A search through crystals of three elements for a wanted value of Fermi velocity

Problem: among 11 crystals of three elements, find one with a Fermi velocity within 0.2 ×10⁵ m/s of 8.5 ×10⁵ m/s. Method: PBE, in CP2K, calculating one candidate after another. The atomic positions and cell shapes come from an earlier relaxation with r2SCAN.

The following table gives the known mean atomic mass of each candidate.

| candidate | structure | mean atomic mass (u) |
|---|---|---|
| HfGa2Ag | P4/mmm | 106.5 |
| AlCu2Pt | Heusler | 87.3 |
| TiNbC | R3m | 50.9 |
| ZrMoN2 | R-3m | 53.8 |
| WSiC2 | P-4m2 | 59.0 |
| TiZnPt2 | Heusler | 125.9 |
| WGeC2 | P-4m2 | 70.1 |
| TiTaC | R3m | 80.3 |
| TiSiC2 | R3m | 25.0 |
| GaAuTe2 | C2/m | 130.5 |
| AlMoN2 | P3m1 | 37.7 |

Earlier calculations on crystals of three elements show that the Fermi velocity mostly increases with the mean atomic mass. This rule, which we apply only to crystals of three elements, guides the choice.

The first candidate is WSiC2, and its Fermi velocity comes out as 4.0 ×10⁵ m/s.

This is too low, so we turn to a crystal with a higher mean atomic mass: TiZnPt2, with 125.9 u. It gives 4.5 ×10⁵ m/s.

Too low. We therefore choose GaAuTe2, whose mean atomic mass is higher (130.5 u), and find 8.4 ×10⁵ m/s.

Since this crystal meets the target, the search is finished after three runs.